The goal is a volume per atom of 21.518 Å³ for Mg3Zn3SeS5 (P3m1), give or take 0.010 Å³. The question is what strain along [11-20] under uniaxial stress gets there. We use PET-MAD-S 1.6 calculations in UPET to find out. Runs were possible at a fixed set of settings only. These were -2.25, -1.5, -0.75 and 0 %.

The search begins at -0.75 %, with a result of 21.579 Å³. The current value is too high. Here the physics helps, since stretching a crystal usually gives it more volume. The next setting is therefore -2.25 %. It gives 21.442 Å³. A straight line through the last two runs hits the target at about -1.42 %. The nearest available setting is -1.5 %. It gives 21.512 Å³. That meets the target of 21.518 Å³, so the search is over.